We looked for a crystal with a minimum direct gap of 1.39 eV, give or take 0.20 eV, among 9 crystals of space group I-4. Candidates were calculated one by one with PBEsol in SIESTA 5.4.2.

From earlier calculations, the candidates have the following values of volume per atom:

| candidate | volume per atom (Å³) |
|---|---|
| BPO4 | 10.191 |
| Ga2HgTe4 | 30.940 |
| GaAgSnS4 | 23.302 |
| GaInCu2S4 | 19.753 |
| BiPS4 | 23.108 |
| BAsO4 | 11.318 |
| Ga2CdTe4 | 31.231 |
| BNO4 | 8.052 |
| Ca2TiGeN4 | 13.752 |

In earlier results for crystals of space group I-4, the ones with a larger volume per atom have mostly had a smaller minimum direct gap. We use this to pick the next candidate.

A first calculation for BAsO4 gives a minimum direct gap of 4.54 eV. That is too high, so next comes a crystal with a larger volume per atom: BiPS4, at 23.108 Å³. It gives 1.22 eV. This is the crystal the search was after, found after two runs.